**Finding the biaxial strain in the (001) plane at which GaBAs2 (P-4m2) reaches a given strain normal to the plane**

For GaBAs2 (P-4m2), the biaxial strain in the (001) plane is sought at which the strain normal to the plane comes to -1.6 % within 0.2 %. The runs use PBEsol in Quantum ESPRESSO. Calculations are available only at the following settings: -2.4, -1.2, +1.2 and +2.4 %.

The first run, at -1.2 %, gives 0.8 %. Because a crystal that is stretched in a plane usually gets thinner across it and the value so far is too high, +2.4 % is the setting to try next. It gives -1.7 %. The result meets the target of -1.6 % within the tolerance, so no further run is needed. The search took two runs. Interpolation between the runs places exactly -1.6 % at about +2.26 %.